**Screening films that contain tellurium for a target ionisation energy**

This search covers 8 films that contain tellurium. The target is an ionisation energy of 4.82 eV, with a tolerance of 0.04 eV, and I calculate the candidates singly with optB88-vdW in SIESTA. All structures were relaxed beforehand with PBEsol, and I kept them fixed for the calculations reported here.

Here are the known values of the band gap for the candidates, taken from earlier calculations.

| candidate | crystal structure | film | band gap (eV) |
|---|---|---|---|
| LiBiTeSe(100) | Pmn2_1 | 6.7 Å | 0.6 |
| MgZnHg3Te5(100) | Imm2 | 4.5 Å | 1.8 |
| Sc2GeTe2Se2(100) | Imm2 | 8.4 Å | 0.5 |
| MgCdTe2(110) | I-42d | 4.6 Å | 2.6 |
| TlBiTeSe(11-20) | R3m | 8.7 Å | 0.9 |
| Bi3SbTe5Se(010) | Cm | 8.6 Å | 0.6 |
| Zn4CdTe2Se3(11-20) | R3m | 8.3 Å | 1.9 |
| GeTe(11-20) | R3m | 8.3 Å | 0.6 |

Among films that contain tellurium, earlier results show that a larger band gap mostly goes with a higher ionisation energy. I let this guide which candidate to try.

The first calculation, for TlBiTeSe(11-20), gives 4.72 eV. The value is below the target. I therefore chose Zn4CdTe2Se3(11-20), with its larger band gap of 1.9 eV, and got 5.53 eV. The value is above the target. I therefore chose MgZnHg3Te5(100), with its smaller band gap of 1.8 eV, and got 5.37 eV. At this stage I have no further candidate to try. According to my results and the rule behind the search, the band gap of the wanted crystal should be between 0.9 eV and 1.8 eV, and none of the untried crystals lies there. The closest I reached was 4.72 eV, for TlBiTeSe(11-20).